Searching among crystals of space group C2/m for a given density of states near the Fermi level

The task is to find, among 8 crystals of space group C2/m, a crystal with a density of states near the Fermi level of 0.551 states/eV per atom, to within 0.008 states/eV per atom. Each candidate is calculated separately with PBEsol in Quantum ESPRESSO. A different method, r2SCAN, was used to relax the structures first.

The mean atomic mass of every candidate is known beforehand and is shown below.

```
candidate   mean atomic mass (u)
ZrTi2MoC4                  41.37
ZrTiN2                     41.78
ZrTi2MoGe4                 71.68
Hf2Ti3N5                   57.06
ZrTi2MoSi4                 49.41
HfTi3N4                    47.26
ZrHf2TiN4                  69.01
Al3Cu                      36.12
```

Among crystals of space group C2/m, a higher mean atomic mass has mostly gone with a higher density of states near the Fermi level in earlier results. This helps us decide which candidate to try.

Our first calculation is for ZrHf2TiN4. The density of states near the Fermi level is 0.370 states/eV per atom. That is too low, so next we pick a crystal with a higher mean atomic mass: ZrTi2MoGe4, at 71.68 u. It gives 0.546 states/eV per atom. The result lies within the tolerance, so we have found the crystal we wanted after two runs.